**Selection by density of states near the Fermi level among crystals that contain platinum**

The density of states near the Fermi level of 13 crystals that contain platinum is computed candidate by candidate at the PBEsol level in FLEUR MaX-R8.1 until a value of 1.33 states/eV per atom within 0.04 states/eV per atom is obtained. All calculations were carried out on structures previously relaxed with r2SCAN. For every candidate, the mean atomic mass is already available and is listed below.

| candidate | mean atomic mass (u) |
|---|---|
| CdPt3 (Cu3Au type) | 174.41 |
| La2Ag3Pt3 (Amm2) | 148.33 |
| AgPt3 (I4/mmm) | 173.28 |
| PtSi (Pnma) | 111.58 |
| AuPt2 (I4/mmm) | 195.71 |
| Pt2SeO (P4/mmm) | 121.28 |
| AlPt (P2_13) | 111.03 |
| Al2PtRh (P4/mmm) | 87.99 |
| TaPt5 (C2/m) | 192.73 |
| PdPt2RuSi4 (Pm) | 88.75 |
| AuPt3 (Cmmm) | 195.55 |
| PtRh2Mo (Pmm2) | 124.21 |
| InPt3 (Cu3Au type) | 175.01 |

In previous results for crystals that contain platinum, the mean atomic mass and the density of states near the Fermi level tend to rise together, so a higher mean atomic mass is taken to indicate a higher density of states near the Fermi level when candidates are selected.

For AlPt, chosen as the starting candidate, the density of states near the Fermi level is found to be 0.21 states/eV per atom. As the result is too low, AuPt2 is calculated next, its mean atomic mass of 195.71 u being higher. It yields 1.31 states/eV per atom. With this value, the target of 1.33 states/eV per atom is reached, and this crystal was taken as the answer after two runs.